Looking among crystals of space group C222 for a given mean nearest-neighbour distance

We want to find, among 13 crystals of space group C222, a crystal whose mean nearest-neighbour distance is 2.54 Å, allowing 0.03 Å. The mean nearest-neighbour distance is calculated for one candidate after another with MACE-MPA-0 in MACE 0.3.16.

The mean atomic mass is already known for each candidate, as listed below.

<table>
<tr><th>candidate</th><th>mean atomic mass (u)</th></tr>
<tr><td>Al8NiCuIr2</td><td>60.2</td></tr>
<tr><td>TiV2WGe8</td><td>76.2</td></tr>
<tr><td>HfTiNb2O8</td><td>45.0</td></tr>
<tr><td>BaCaAl2Ga6</td><td>65.0</td></tr>
<tr><td>Hf2TiGeO8</td><td>50.5</td></tr>
<tr><td>Ge3Sn9O16</td><td>55.1</td></tr>
<tr><td>TiAl8Pt3</td><td>70.7</td></tr>
<tr><td>Zr3TiO8</td><td>37.5</td></tr>
<tr><td>TiGe2O6</td><td>32.1</td></tr>
<tr><td>Zr2TiGeO8</td><td>35.9</td></tr>
<tr><td>Ge2SnO6</td><td>40.0</td></tr>
<tr><td>Cr8CN3</td><td>39.2</td></tr>
<tr><td>Ti2VSi4Ge2</td><td>44.9</td></tr>
</table>

Earlier results for crystals of space group C222 show that those with a higher mean atomic mass mostly have a larger mean nearest-neighbour distance, and this guides the choice.

Our first choice is TiGe2O6. The result is 1.76 Å. Too low. The next candidate, Al8NiCuIr2, has a higher mean atomic mass of 60.2 u and gives 2.54 Å. That matches the target of 2.54 Å, so this crystal is the one sought.